Locating a target maximum zone-centre phonon frequency without LO shift among crystals of space group P6/mmm

Which of 11 crystals of space group P6/mmm has a maximum zone-centre phonon frequency without LO shift of 254.22 cm⁻¹, within 20.00 cm⁻¹, was determined by calculating the maximum zone-centre phonon frequency without LO shift of the candidates one by one with PBEsol in VASP 6.6.1.

Earlier calculations provide the bulk modulus for every candidate. These values are given below.

| candidate | bulk modulus (GPa) |
|---|---|
| NbAl2 | 140 |
| LiCu2 | 87 |
| RhPb | 130 |
| FeB2 | 309 |
| NbGa2 | 144 |
| WB2 | 341 |
| Cu2Mo | 210 |
| LaGa2 | 74 |
| ZrAl2 | 113 |
| NbB2 | 303 |
| YAg2 | 77 |

Earlier results for crystals of space group P6/mmm show that those with a higher bulk modulus mostly have a higher maximum zone-centre phonon frequency without LO shift. This trend was used to guide the choice of candidates.

The first candidate was NbAl2, for which a maximum zone-centre phonon frequency without LO shift of 389.51 cm⁻¹ was obtained. As the value was too high, LiCu2 was taken next because of its lower bulk modulus of 87 GPa. A value of 360.56 cm⁻¹ was obtained. This result is too high, so a crystal with a lower bulk modulus was chosen next: LaGa2, whose bulk modulus is 74 GPa. It gave 247.09 cm⁻¹. This crystal is therefore the one that was sought, and the search was ended.